The aim is to find the biaxial strain in the (001) plane at which the strain normal to the plane of YSc2AlN4 (I-4m2) equals −0.64 % to within 0.09 %. Calculations were performed with PET-OMat-S in UPET. Within this data set, the setting takes the values -1.5, -0.75, +0.75 and +1.5 % only.

Starting at −0.75 %, the calculation gives 0.46 %. The result is too high. The side of the next step is fixed by the fact that a crystal that is stretched in a plane usually gets thinner across it, and the run at +1.5 % gave −0.88 %. A linear estimate based on the last two runs gives about +1.10 %. Of the available settings, +0.75 % is closest. It yields −0.45 %. Neither +0.75 % nor +1.5 %, which are neighbouring settings, gives a result within the tolerance of the target, although the target of −0.64 % lies between their results. The closer of the two is +0.75 %, at −0.45 %. The target would be reached at about +1.08 % on a straight line between them.